Share of Sn replaced by Sb as a control on the density of LaRhSn (P-62m)

We ask at which share of Sn replaced by Sb the density of LaRhSn (P-62m) reaches 8.634 g/cm³, within 0.004 g/cm³, and answer this with calculations using MACE-MPA-0 in MACE. Only the settings 0, 33.3, 66.7 and 100 % enter the calculations, so the answer must come from among them.

A first run at 100 % returns 8.641 g/cm³.

With the first run at the edge of the range and its value too high, every remaining candidate lies on one side. The search turns to 66.7 % and obtains 8.623 g/cm³.

The search ends without a match. Settings 66.7 % and 100 % bracket the target of 8.634 g/cm³, yet both miss it by more than the tolerance. The nearer result belongs to 100 %, at 8.641 g/cm³, and a straight line through the two results crosses the target at about 87 %.